The question is at which biaxial strain in the (001) plane the mean nearest-neighbour distance of ZrHfTeSeS2 (Pm) reaches 2.606 Å, within 0.001 Å. Calculations with PBE+D3(BJ) in GPAW answer it. Runs are available only at -3.6, -2.4, -1.2 and 0 %.

At 0 %, the first run gives 2.614 Å. So far the value is too high. It is known that stretching a crystal usually moves its atoms apart. The search therefore moves to -1.2 %, which gives 2.606 Å. This is within the tolerance. The search ends here.